Calculations with r2SCAN in the unnamed plane-wave code are used to determine the pressure at which the maximum zone-centre phonon frequency without LO shift of NbAl6W (P4/mmm) equals 425.36 cm⁻¹, within 3.00 cm⁻¹. Runs can be performed at 0, 4, 8, 12 and 16 GPa, and at no other setting.

Run 1 is made at 0 GPa and gives 379.28 cm⁻¹. The first run used the extreme setting at one end of the available range, and its value was already too low. Only settings on one side of it could therefore raise the value, and the next run used 4 GPa, which gave 395.12 cm⁻¹.

The linear estimate from the last two runs is about 11.6 GPa. The run is made at 12 GPa, the nearest available setting, and gives 423.56 cm⁻¹. This meets the target within the tolerance. In total, three runs were needed.